A search among crystals that contain gallium for a wanted elastic constant C11

The question is this. Which of 13 crystals that contain gallium has an elastic constant C11 of 347.9 GPa, within 10.0 GPa? The elastic constant C11 is calculated for one candidate at a time, with PET-MAD-S 1.6 in UPET 0.3.1. The mean nearest-neighbour distance of each candidate is known from earlier calculations. The values are listed below.

| candidate | structure | mean nearest-neighbour distance (Å) |
|---|---|---|
| GaTlAg2O4 | P-3m1 | 2.0911 |
| AlGaIn4Sb2As4 | P3m1 | 2.5812 |
| Ga3SbAsN | P3m1 | 2.2533 |
| Ga5As4P | R3m | 2.4248 |
| GaIn2SbN2 | P3m1 | 2.1686 |
| AlGa4N5 | R-3m | 2.0840 |
| GaInP2 | P-4m2 | 2.4245 |
| NaGaTe2 | I4/mcm | 2.8436 |
| Ga2InP3 | P3m1 | 2.3865 |
| Al2GaIn2P5 | R3m | 2.3995 |
| GaIn6Sb7 | R3m | 2.7919 |
| AlGa2AsN2 | P3m1 | 2.0035 |
| GaN | wurtzite | 1.9454 |

We draw on earlier results for crystals that contain gallium. In these, a larger mean nearest-neighbour distance usually comes with a lower elastic constant C11. The search is guided accordingly.

We begin with Ga3SbAsN. The result is 71.8 GPa. Too low. We move to a smaller mean nearest-neighbour distance and select GaN, with 1.9454 Å. There the value is 348.3 GPa. This crystal meets the requirement, and the search ends.